Using PBE in CP2K 2026.2, I calculate the defect formation energy of 12 oxygen vacancies in crystals that contain oxygen one at a time until one gives 3.808 eV within 0.100 eV. The table gives the maximum shift of a host atom of each candidate, taken from earlier calculations.

| candidate | crystal structure | defect | max. shift of a host atom (Å) |
|---|---|---|---|
| ZrHf3O8 | I-42m | O vacancy (next to 2 Hf), cell of 23 atoms | 0.10 |
| SrCaRu2O6 | Amm2 | O vacancy (site 2 of 4), cell of 29 atoms | 0.11 |
| ZrTi2GeO8 | Pm | O vacancy (site 7 of 8), cell of 23 atoms | 0.30 |
| YAuO2 | P6_3/mmc | O vacancy, −1.5% biaxial strain in the (0001) plane, cell of 31 atoms | 0.85 |
| SiO2 | C2/c | O vacancy (site 3 of 5), cell of 23 atoms | 0.21 |
| Zr2SiGeO8 | P-4m2 | O vacancy (next to 1 Ge and 1 Zr), cell of 23 atoms | 0.42 |
| BaZrO3 | Cmmm | O vacancy (site 1 of 2), +1.2% biaxial strain in the (110) plane, cell of 29 atoms | 0.06 |
| SiGeSn2O8 | Cmm2 | O vacancy (site 4 of 4), cell of 23 atoms | 0.61 |
| ZrHfO4 | Pc | O vacancy (site 1 of 4), cell of 23 atoms | 0.07 |
| SiGeO4 | Pc | O vacancy (site 1 of 4), cell of 23 atoms | 0.95 |
| Cd2WMoO8 | P2 | O vacancy (site 1 of 4), cell of 23 atoms | 0.86 |
| LiTi2BiO6 | Pmm2 | O vacancy (next to 2 Ti), cell of 29 atoms | 0.37 |

I chose candidates with this in mind: among oxygen vacancies in crystals that contain oxygen, earlier results show that the defect formation energy is mostly lower where the maximum shift of a host atom is larger.

I start with the O vacancy in Cd2WMoO8, whose defect formation energy comes out at 3.558 eV. Too low, so next comes the O vacancy in YAuO2 with a smaller maximum shift of a host atom of 0.85 Å, giving 3.608 eV. That is too low, so I take a crystal with a smaller maximum shift of a host atom next: the O vacancy in Zr2SiGeO8, with 0.42 Å. It gives 3.856 eV. This is the crystal I was looking for.